The target is a maximum atomic spin moment of 2.47 μB ± 0.01 μB for FeNi (P4/mmm). The required biaxial strain in the (001) plane is found from PBEsol runs in FLEUR MaX-R8.1. The accessible settings are restricted to -2, -1, 0, +1 and +2 %.

At 0 %, the result is 2.57 μB. Since the result is too high and a single run fixes no direction, +1 % is tried next and gives 2.60 μB. The direction was wrong. On the opposite side, at -1 %, the result is 2.52 μB. Linear estimation puts the target at about -2.2 %. The nearest setting available is -2 %, giving 2.47 μB. This meets the target of 2.47 μB within tolerance, ending the search after four runs.